# Search for a target density among crystals of space group R3

The aim is a crystal among 12 crystals of space group R3 whose density is 4.47 g/cm³, within 0.06 g/cm³. The density is obtained with MACE-MPA-0 in MACE for one candidate after another. The candidates and their known mean atomic masses are:

```
candidate	mean atomic mass (u)
TiBe2GeO6	23.5
ScGa5N6	39.8
Sc2AlGaSe6	66.0
ZrTiZn2O6	36.6
YAl3O6	26.6
Ir8Si7Ge	112.9
Al5BN6	19.1
Sc3InO6	34.6
ScAl3O6	22.2
Cd3Se2S	87.9
ScAlGaInO6	35.2
Cr3FeO6	30.8
```

Among crystals of space group R3, a higher mean atomic mass has mostly gone with a higher density in earlier results. The search uses this to pick the next candidate.

For ScAlGaInO6, the first candidate, the density comes out as 5.44 g/cm³. This is too high, so a crystal with a lower mean atomic mass is next: TiBe2GeO6, at 23.5 u. It gives 4.02 g/cm³. A straight line through the last two results puts the target at a mean atomic mass of about 27.2 u. YAl3O6 comes nearest among those left, at 26.6 u, and gives 4.46 g/cm³. The search ends with this crystal, which meets the target of 4.47 g/cm³ after three runs.